I went looking among 11 crystals that contain zinc for one with a formation energy of -2.1025 eV/atom (tolerance 0.0600 eV/atom), running MACE with MACE-MPA-0+D3(BJ) on one candidate after another. The table below gives the mean atomic mass of each candidate, known before the search.

```
candidate         mean atomic mass (u)
ZnGa2S4 (R-3m)                   47.58
ZnSn3O4 (I4mm)                   60.69
Zn4Se3S (Cc)                     66.31
Zn2Ga3InO8 (Cm)                  41.62
MgZn4Te5 (R3m)                   92.38
Mg2ZnCdO4 (P3m1)                 36.30
MgZn3O4 (Cm)                     35.56
MgHf2ZnO6 (R3)                   54.27
Mg3Zn3Se5O (R32)                 56.66
ZnPb2Te2S (P3m1)                127.84
ZnAl2GeN4 (Pm)                   31.00
```

Among crystals that contain zinc, a higher mean atomic mass has mostly gone with a higher formation energy in earlier results. I let that steer which candidate to try.

The first crystal I calculated was MgZn4Te5, which gave -0.4587 eV/atom.

Too high. Next I took Mg2ZnCdO4, whose mean atomic mass is lower (36.30 u), and got -2.0766 eV/atom.

That makes this the crystal I was after, matching -2.1025 eV/atom closely enough.